For TiCu3O4 (P2/m), the pressure was sought at which the volume per atom equalled 11.349 Å³ to within 0.020 Å³. The volume per atom was calculated with r2SCAN using VASP. The calculations were restricted to 0, 1.5, 3 and 4.5 GPa, and no other settings were available.

The first run, at 0 GPa, gave 11.489 Å³. The current value was too high, and because pressure lowers the volume per atom, the search turned to the side this implied. At 1.5 GPa the result was 11.354 Å³. As this was within the tolerance, the search stopped at that point.